### A crystal with a set mean nearest-neighbour distance among crystals of four elements

Goal: among 12 crystals of four elements, one with a mean nearest-neighbour distance of 2.517 Å, within 0.030 Å. Candidates run one by one with r2SCAN in VASP 6.6.1. Known mean atomic mass of the candidates:

```
candidate           mean atomic mass (u)
Hf2SnPbO6 (Amm2)                      78
BeAg2SiS4 (C2)                        48
Hf2NbAlN4 (I-4m2)                     67
Al3In2Sb2P3 (Cm)                      65
ZnCu2GeSe4 (Aem2)                     73
AlIn2Sb2As (F222)                     96
Ag2HgSnTe4 (Amm2)                    131
CoPtSiGe (Pmn2_1)                     89
TiTaCo2Ru2 (Imm2)                     91
Ta2WMoP4 (Pmm2)                       96
Sc3Ti2N3O4 (I-4m2)                    28
Al2B3P2N3 (Cm)                        19
```

Among crystals of four elements, a higher mean atomic mass has mostly gone with a larger mean nearest-neighbour distance in earlier results. The choice follows this. Start with ZnCu2GeSe4. Its mean nearest-neighbour distance is 2.402 Å. The value lies below the target, and a candidate with a higher mean atomic mass is taken: CoPtSiGe (89 u), which gives 2.347 Å. With CoPtSiGe the result moved away from the target. So mean atomic mass is not all that counts, and the search continues. Since the result was too low, I moved to a crystal with a higher mean atomic mass, AlIn2Sb2As (96 u), and got 2.801 Å. Linear estimate from the last two results: mean atomic mass about 92 u. Closest remaining is TiTaCo2Ru2, at 91 u, giving 2.537 Å. That meets the target. The search ends with this crystal after four runs.